This section determines, by calculation with MACE-MPA-0 in MACE, the pressure that gives Ta2O5 (I4/mmm) a mean nearest-neighbour distance of 1.8753 Å to within 0.0030 Å. At settings other than 0, 5, 10 and 20 GPa, no runs could be done.

The calculation at 0 GPa serves as a starting point and gives 1.9138 Å.

The current result is too high, and pressure usually brings the atoms closer together. This fixes the side on which the next setting is chosen. At 5 GPa the calculation gives 1.8941 Å.

A linear estimate from the last two results places the target near 9.8 GPa. The run is made at 10 GPa, the closest available setting, and yields 1.8772 Å.

This lies within the tolerance, and the search ends after three runs.